Among 10 crystals of space group P6_3/mmc that contain phosphorus, a crystal with a band gap of 0.20 eV, within 0.02 eV, is sought. Candidates are calculated one after another with LDA, using FLEUR. Structural relaxation had been performed separately, with PBEsol, before the values reported here were computed.

The mean atomic mass is already known for each candidate and is listed in the following table.

```json
[
  {"candidate": "BaInP", "mean atomic mass (u)": 94.4},
  {"candidate": "BaAgP", "mean atomic mass (u)": 92.1},
  {"candidate": "BaLiP", "mean atomic mass (u)": 58.4},
  {"candidate": "Na3P", "mean atomic mass (u)": 25.0},
  {"candidate": "Li2AuP", "mean atomic mass (u)": 60.5},
  {"candidate": "SrIn2P2", "mean atomic mass (u)": 75.8},
  {"candidate": "K3P", "mean atomic mass (u)": 37.1},
  {"candidate": "BaHgP", "mean atomic mass (u)": 123.0},
  {"candidate": "Li3P", "mean atomic mass (u)": 12.9},
  {"candidate": "AlP", "mean atomic mass (u)": 29.0}
]
```

Earlier results for crystals of space group P6_3/mmc that contain phosphorus show that those with a higher mean atomic mass mostly have a smaller band gap. This guides the choice of candidates.

1. For BaLiP, the first candidate, the result is 0.84 eV.
2. As the value is too high, a candidate with a higher mean atomic mass is selected, namely BaHgP, with 123.0 u. Its result is 0.00 eV.
3. The straight line defined by the two most recent results reaches the target at a mean atomic mass near 107.6 u. Accordingly, BaInP is calculated next, its mean atomic mass of 94.4 u being the closest among those left. The result is 0.00 eV.
4. The result lies below the target. Moving to a lower mean atomic mass, the next candidate is SrIn2P2 (75.8 u), which gives 0.20 eV.

With this result inside the tolerance, the search identifies this crystal as the one sought.